## Solving for biaxial strain in the (0001) plane: the volume per atom of MgZnO2 (P-6m2)

Which biaxial strain in the (0001) plane yields a volume per atom of 11.332 Å³ (within 0.030 Å³) for MgZnO2 (P-6m2)? We answer with rigid-ion Morse calculations in LAMMPS 22 Jul 2025. The set of possible settings consists of -2, -1, 0, +1 and +2 % and nothing in between.

A first run at 0 % returns 11.015 Å³.

We know that stretching a crystal usually gives it more volume. With the current value too low, this points to +1 %, which yields 11.161 Å³.

The linear estimate from the last two runs points to about +2.2 %. We run at +2 %, the closest available setting, and obtain 11.312 Å³.

That is close enough to the target 11.332 Å³, and the search ends. It takes three runs in total.

Here are all the runs from the steps above, listed in the order in which they run.

```json
[
  {"strain (%)": 0, "volume per atom (Å³)": 11.015},
  {"strain (%)": 1, "volume per atom (Å³)": 11.161},
  {"strain (%)": 2, "volume per atom (Å³)": 11.312}
]
```